Looking among 8 sheets that contain niobium for an in-plane Young's modulus of 87 N/m within 1 N/m. In-plane Young's modulus is calculated for one candidate at a time, with PBE in the unnamed code. The mean nearest-neighbour distance of each candidate is known from earlier calculations.

```
candidate	mean nearest-neighbour distance (Å)
NbWS4	2.4317
NbMoS4	2.4324
NbSeS	2.5259
Nb3Se2S4	2.5100
NbS2	2.4853
TaNbW2S8	2.4340
NbReS4	2.4105
NbFeSe4	2.4538
```

For sheets that contain niobium, earlier results link a larger mean nearest-neighbour distance mostly to a lower in-plane Young's modulus, which guides the next choice.

Beginning with NbWS4, the result is 114 N/m.

The result is too high, so NbS2 follows, its mean nearest-neighbour distance larger at 2.4853 Å. Result 88 N/m.

This crystal meets the target of 87 N/m within tolerance. Search ends.